# Finding the pressure at which Se (C2/m) reaches a set mean nearest-neighbour distance

Using rVV10 in the unnamed plane-wave code, I search for the pressure that gives Se (C2/m) a mean nearest-neighbour distance of 2.629 Å, with a tolerance of 0.020 Å. Runs are possible at 0, 1, 2, 3 and 4 GPa, and at no settings outside this list.

At 0 GPa, the first calculation yields 2.319 Å.

Run one was made at the extreme setting and fell short of the target. With the remaining settings all on one side, 1 GPa came next. Its result was 2.349 Å.

The direction was right, but the step fell short, so the next run is at 3 GPa. It yields 2.397 Å.

The change helped but not enough. Going on to 4 GPa, I get 2.639 Å.

This result is close enough to the target of 2.629 Å, and I end the search after four runs.

If I interpolate between the runs, exactly 2.629 Å corresponds to roughly 3.96 GPa.